**Screening crystals that contain zinc by band gap**

I looked for one of 13 crystals that contain zinc with a band gap of 4.291 eV within 0.200 eV, calculating the candidates one by one with PBE+rVV10L in VASP. Bear in mind that the structures were relaxed with a different method, PBE, before these runs. The mean atomic mass of every candidate is already known and is listed below.

```
candidate   structure  mean atomic mass (u)
ZnHgF4       I4_1/amd                  57.0
Zn2SnTe3       I4/mmm                 105.4
ZnCdTe2           R3m                 108.2
ZrZnCu2S4         I-4                  51.5
ZnPd3O4         Pm-3n                  56.1
ZnCdPt2F12        P-1                  49.7
MgZnF4       I4_1/amd                  27.6
CaZnF4       I4_1/amd                  30.2
ZnAl2S4        spinel                  35.4
ZnNi3O4         Pm-3n                  38.2
Zn2CdS3         I-4m2                  56.6
ZnCd2Te3        I-4m2                 112.2
ZnSiO3           C2/m                  28.3
```

Earlier results for crystals that contain zinc show that those with a higher mean atomic mass mostly have a smaller band gap, and I used that to guide the choice.

The first candidate was ZnNi3O4, with a band gap of 0.000 eV. Being below the target, this pointed towards a lower mean atomic mass, so I took ZnSiO3 next, with a mean atomic mass of 28.3 u, and got 2.695 eV. The value falls short, which calls for a lower mean atomic mass. MgZnF4, with 27.6 u, gave 4.243 eV. This crystal fits the target, so no further candidates needed checking.